### Pressure and the density of MgIrAs2 (R3m)

Calculations with PET-MAD-S 1.6 in UPET show at which pressure the density of MgIrAs2 (R3m) comes to 6.88 g/cm³, within 0.02 g/cm³. The calculations can be done at 0, 1.5, 3, 4.5 and 6 GPa only.

We start at 0 GPa. The result is 6.51 g/cm³. The current result is too low. Because pressure raises the density, the search turned to 3 GPa, which gave 6.76 g/cm³. The last two runs suggest, on a straight line, about 4.4 GPa. So the next run is at 4.5 GPa, the nearest setting. It gives 6.87 g/cm³. This is within the tolerance, and the search ends.